To find the strain along [0001] under uniaxial stress that gives CrSi2 (P6_422) a minimum direct gap of 0.758 eV (within 0.005 eV), we ran a series of r2SCAN calculations in GPAW. Keep in mind that the calculations are available at -2.4, -1.2, 0, +1.2 and +2.4 % and at no other settings.

At +1.2 %, the result is 0.811 eV. That is too high, and a single run does not tell us which way to move. A second run at +2.4 % gives 0.840 eV. A straight line through the last two runs reaches the target at about −1.0 %. The nearest available setting is −1.2 %, which gives 0.755 eV. That result is close enough to the target, and the search ends.